# Searching crystals with the rutile structure for a target band gap

Which of 10 crystals with the rutile structure has a band gap of 2.80 eV, within 0.10 eV? The band gap is calculated with PBE in FLEUR for one candidate at a time. The crystal structures used in these calculations had previously been relaxed with PBEsol.

Each candidate's mean atomic mass is known in advance and appears in the following table.

| candidate | mean atomic mass (u) |
|---|---|
| NbO2 | 41.6 |
| MgF2 | 20.8 |
| SnS2 | 60.9 |
| CoF2 | 32.3 |
| RuO2 | 44.4 |
| PbO2 | 79.7 |
| HgH2 | 67.5 |
| HfS2 | 80.9 |
| CaH2 | 14.0 |
| RhSe2 | 87.0 |

Among crystals with the rutile structure, a higher mean atomic mass mostly goes with a smaller value of band gap, according to earlier results. The search makes use of this.

First, RhSe2 is calculated, giving a band gap of 0.00 eV. Too low a value calls for a lower mean atomic mass, so RuO2 (44.4 u) follows. It gives 0.00 eV. To raise the value, the next candidate is CaH2, with a lower mean atomic mass of 14.0 u. Its result is 2.76 eV. This crystal matches the target 2.80 eV, so the search stops here after three runs.